### Finding the pressure that gives NaAlSi (P4/nmm) a target c-axis thermal expansion coefficient at 300 K

Calculations with PET-OMAD-S in UPET are used to find out at which pressure the c-axis thermal expansion coefficient at 300 K of NaAlSi (P4/nmm) equals 28.1 ×10⁻⁶/K, to within 0.2 ×10⁻⁶/K. Only the settings 0, 2, 4 and 6 GPa can be computed.

Starting at 4 GPa, the calculation returns 19.4 ×10⁻⁶/K. The value so far is too low, but one run gives no direction. A second run at 6 GPa gives 15.2 ×10⁻⁶/K. The last two results define a straight line that reaches the target at about -0.1 GPa. Since the closest setting available is 0 GPa, the next run uses it and gives 28.5 ×10⁻⁶/K. The runs at 0 GPa and 4 GPa bracket the target. A run at 2 GPa, which lies between them, gives 28.0 ×10⁻⁶/K. This value matches 28.1 ×10⁻⁶/K within the tolerance, which ends the search.

All of the runs from the steps above are collected here in the order they were carried out.

| pressure (GPa) | c-axis thermal expansion coefficient at 300 K (×10⁻⁶/K) |
|---|---|
| 4 | 19.4 |
| 6 | 15.2 |
| 0 | 28.5 |
| 2 | 28.0 |